Finding the thickness of a film with (11-20) faces that gives Mg2SeS (P3m1) a specified mean nearest-neighbour distance

The task is to find the thickness of a film with (11-20) faces at which the mean nearest-neighbour distance of Mg2SeS (P3m1) reaches 2.4444 Å, within 0.0010 Å. This is answered by calculations with PET-OMat-S in UPET. Runs are possible at 4.1, 6.2, 8.3 and 10.4 Å, and at no intermediate or other setting.

A first run is made at 6.2 Å. It gives 2.4409 Å.

As the value falls short of the target and one point gives no direction, a second calculation is carried out at 8.3 Å. It yields 2.4437 Å. This lies within the tolerance of the target value, and no further runs are needed.